NaBiO2 (C2/c): mean nearest-neighbour distance against strain along [001] under uniaxial stress

NaBiO2 (C2/c): which strain along [001] under uniaxial stress gives a mean nearest-neighbour distance of 2.2250 Å, to within 0.0009 Å? Calculations with PBE in VASP 6.6.1 should answer this. Calculations are limited to the settings -1.5, -0.75, 0, +0.75 and +1.5 %.

Began at 0 % and got 2.2192 Å.

+0.75 % next, because the value is too low and stretching a crystal usually moves its atoms apart. Result: 2.2232 Å.

Moving on in the same direction to +1.5 %, since the last step fell short, gives 2.2277 Å.

Neither +0.75 % nor +1.5 % is within tolerance, though the target (2.2250 Å) lies between their results and the two are neighbouring settings. The closer of the two is +0.75 %, with 2.2232 Å. By straight-line interpolation the target would be reached near +1.05 %.